## Which of the crystals of two elements has the wanted minimum direct gap

The question is which of 10 crystals of two elements reaches a minimum direct gap of 2.159 eV, to within 0.200 eV. Each candidate is calculated separately with LDA, using VASP. The crystal structures were relaxed beforehand with a different method, r2SCAN.

The following table shows each candidate with its known mean atomic mass.

\begin{tabular}{lr}
\hline
candidate & mean atomic mass (u) \\
\hline
GeO2 (C222\_1) & 35 \\
Si3Ge (P2\_1/m) & 39 \\
CO2 (C222\_1) & 15 \\
SiGe3 (C2/m) & 61 \\
SiO2 (C222\_1) & 20 \\
Si7Ge (C2/m) & 34 \\
Si2Ge (P3m1) & 43 \\
FeSe2 (Pnnm) & 71 \\
In2O3 (C2/m) & 56 \\
ZrO2 (P3\_121) & 41 \\
\hline
\end{tabular}

To decide which candidate to try, we use what is known about crystals of two elements. Earlier results show that those with a higher mean atomic mass mostly have a smaller minimum direct gap.

Candidate 1 is ZrO2, with a calculated minimum direct gap of 4.503 eV. This is too high, so the next candidate should have a higher mean atomic mass. We take In2O3, whose mean atomic mass is 56 u. It gives 0.920 eV. This is too low, so the next candidate should have a lower mean atomic mass. We take Si2Ge, whose mean atomic mass is 43 u. It gives 1.115 eV. No crystal was found. To see why the search stops, compare two facts. First, the results so far and the search rule require a mean atomic mass between 41 u and 43 u. Second, none of the candidates not yet tried lies in that range. The result nearest to the range was 1.115 eV, for Si2Ge.